For Sr2MgNb2PbO9 (P-3m1), the task is to tune the pressure until the mean nearest-neighbour distance is 2.087 Å to within 0.003 Å. The calculations were done with PBE in VASP. For reference, the setup only allows runs at 0, 5, 10, 15 and 20 GPa.

The first run, at 0 GPa, gives 2.148 Å.

The value so far is too high. Since pressure usually brings the atoms closer together, the next setting to try is 5 GPa, which gave 2.131 Å.

The linear estimate from the last two runs is about 17.9 GPa. I used the nearest available setting, 20 GPa, and got 2.088 Å.

This one is inside the tolerance, which ends the search.

Below is the full list of runs, in the same order as they were carried out.

```
pressure (GPa),mean nearest-neighbour distance (Å)
0,2.148
5,2.131
20,2.088
```